Finding the biaxial strain in the (0001) plane that sets the mean nearest-neighbour distance of Al4GaSbAs4 (R3m)

This search looks for the biaxial strain in the (0001) plane at which the mean nearest-neighbour distance of Al4GaSbAs4 (R3m) comes to 2.496 Å, within 0.001 Å. Each run uses CHGNet 0.3.0 in the chgnet package. Only the values -2.4, -1.6, -0.8 and 0 % can be sampled in the calculations.

The starting point is 0 %. It gives 2.498 Å. The last value was too high. It is known that stretching a crystal usually moves its atoms apart. This points to -1.6 % as the next setting. The run gave 2.489 Å. Since the target falls between the values at -1.6 % and 0 %, the next run is at -0.8 %. It gives 2.495 Å. This is within the tolerance of the target. The search ends here.

The following table gives all runs above, in the sequence in which they were made.

```
strain (%)	mean nearest-neighbour distance (Å)
0	2.498
-1.6	2.489
-0.8	2.495
```